The search is for a crystal among 14 crystals of space group Amm2 whose maximum zone-centre phonon frequency without LO shift is 622.5 cm⁻¹, within 30.0 cm⁻¹. Candidates are calculated one at a time with PET-OMAD-S in UPET 0.3.1.

The table below lists the bulk modulus of each candidate, taken from calculations made earlier.

```
candidate	bulk modulus (GPa)
RbNbS3	43.20
ZrTi2VN2	208.40
Zr5HfTi4Si6	124.21
GaIn3Sb3As	43.67
Mo3B2C	280.37
TaNbVN3	306.75
Ca2CdSb	38.32
Ti2TaPd3Ge3	168.31
Mg3B5C	163.40
Zn4TeSe2S	60.40
Nb5MoN6	301.97
Ga2In2SbP3	61.84
ZrWSi2Ge2	155.58
Zr2GaSb	105.33
```

The choice of candidates rests on earlier results for crystals of space group Amm2: in these, a higher bulk modulus usually comes with a higher maximum zone-centre phonon frequency without LO shift. The first candidate is Nb5MoN6, whose maximum zone-centre phonon frequency without LO shift comes out as 655.8 cm⁻¹. The value exceeds the target, so the search moves to a lower bulk modulus, taking Mo3B2C (280.37 GPa). Its result is 1171.7 cm⁻¹. The rule of thumb fails for Mo3B2C, whose result lies further from the target. Other things besides the bulk modulus matter, and the search continues. Since the value is too high, Zr2GaSb is chosen next for its lower bulk modulus of 105.33 GPa. It yields 222.6 cm⁻¹. A straight line through the last two results suggests a bulk modulus near 179.08 GPa. Ti2TaPd3Ge3, at 168.31 GPa, is the nearest remaining candidate and yields 267.0 cm⁻¹. This is too low, so a crystal with a higher bulk modulus comes next: ZrTi2VN2, with a bulk modulus of 208.40 GPa. It gives 634.2 cm⁻¹. It is thus the crystal that was looked for.